At what strain along [11-20] under uniaxial stress does the mean nearest-neighbour distance of InN (wurtzite) reach 2.1508 Å, within 0.0004 Å? We answer this with PET-MAD-S 1.6 calculations in UPET. Only -2.4, -1.6, -0.8 and 0 % can be used as settings for the runs.

Starting at −1.6 %, we obtain 2.1535 Å. Stretching a crystal usually moves its atoms apart, as is well established. With the value too high, the search moves to −2.4 % and obtains 2.1508 Å. Close enough to 2.1508 Å, so the search is complete.